## Pt (hcp): setting the density by biaxial strain in the (0001) plane

For Pt (hcp), the density depends on biaxial strain in the (0001) plane. Which value gives 21.345 g/cm³, within 0.030 g/cm³? EAM calculations in LAMMPS 22 Jul 2025 decide. The choice of settings is fixed. Calculations can be done at 0, +1.5, +3 and +4.5 %, and at no other values.

First try: 0 %. This gives 21.490 g/cm³.

Here the result is too high. It is known that stretching a crystal usually lowers its density. Following this, we try +1.5 %. It yields 21.328 g/cm³.

The result matches 21.345 g/cm³ within the tolerance. We stop here.

An interpolation between runs suggests exactly 21.345 g/cm³ at roughly +1.34 %.